# CoPd (WC type): uniaxial stress against strain along [0001] under uniaxial stress

This run series determines the strain along [0001] under uniaxial stress at which the uniaxial stress of CoPd (WC type) reaches -2.3 GPa, within 0.4 GPa. Each run is an r2SCAN calculation in VASP 6.6.1. Calculations are restricted to the settings -1.5, -0.75, +0.75 and +1.5 %.

At -1.5 %, the first run gives -4.6 GPa. The value so far is too low. Since more stretching needs more tensile stress, the next setting is taken from the side this points to. That setting is +0.75 %. It gives 2.1 GPa. The linear estimate through the two latest points is -0.73 %. Rounded to an available setting, this is -0.75 %. The calculation there gives -2.2 GPa. The target of -2.3 GPa is reached within the tolerance. The search stops after three runs.